Search over strain along [010] under uniaxial stress for a chosen volume per atom of NbWO4 (Cmmm)

Which strain along [010] under uniaxial stress gives NbWO4 (Cmmm) a volume per atom of 11.208 Å³, within 0.005 Å³? Each run is a PBEsol calculation in GPAW. Runs are limited to -1.5, -1, -0.5 and 0 %.

Initial setting 0 % gives 11.273 Å³. The last result is too high, and stretching a crystal usually gives it more volume. The next run therefore uses -0.5 % and gives 11.240 Å³.

The last two points put the target near -0.98 % on a straight line. Run at -1 %, the nearest available, gives 11.206 Å³. This is within the tolerance, so the search ends.